## Screening crystals of space group P3m1 for a target Debye temperature

The task is to identify which of 9 crystals of space group P3m1 has a Debye temperature of 600 K, within 10 K. The Debye temperature is calculated with SevenNet-l3i5 in SevenNet 0.13.0, one candidate at a time. The mean atomic mass of each candidate is already known and is listed below.

```
candidate,mean atomic mass (u)
Mg4SiGeO8,23
CoNiCuIr,93
Al7Co4Ni3,43
TaWC,126
TiV4CN4,32
Ga6As5P,69
NbVSi3C5,29
HfNbCrN3,61
Cd4TeSe3,102
```

Since earlier results for crystals of space group P3m1 show a lower Debye temperature mostly where the mean atomic mass is higher, the candidates are chosen with this in view.

Starting with Mg4SiGeO8, one obtains a Debye temperature of 616 K. Since the result is too high, the search moves to a higher mean atomic mass. The candidate NbVSi3C5, whose mean atomic mass is 29 u, gives 594 K. The target is met by NbVSi3C5, whose calculated value is 594 K.